The question was at which biaxial strain in the (100) plane Ge2N2O (Cmc2_1) would have a volume per atom of 14.478 Å³, to within 0.030 Å³. Calculations with PBE in VASP were used to answer it. Calculations could be done only for the settings -1, 0, +1 and +2 %, and no values between or beyond these were available.

The search began at 0 %, with a result of 14.261 Å³. At this point the value was too low. From physics, stretching a crystal usually gives it more volume. Following this, +1 % was run next and gave 14.484 Å³. This was within the tolerance of the target, so the search ended. By interpolating between the runs, I estimated that exactly 14.478 Å³ would be reached at about +0.97 %.